The question for Zn2Al3InO8 (Cm) is this: at which biaxial strain in the (010) plane does its band gap come to 2.36 eV, within 0.01 eV? Calculations with optB88-vdW in SIESTA will tell us. All crystal structures had first been relaxed with PBE, and the calculations were then carried out on those structures. We should keep in mind that runs are possible only at -4.5, -3, -1.5 and 0 %.

Our first run is made at 0 % and returns 2.27 eV. A value that is too low at an end of the range tells us which way to go, since settings exist on one side only. The next step is −3 %, and this run gives 2.43 eV. A linear estimate from the last two runs places the target near −1.7 %. The nearest setting we can use is −1.5 %, and there the calculation gives 2.36 eV. The result therefore lies close enough to the target of 2.36 eV, and we stop after three runs.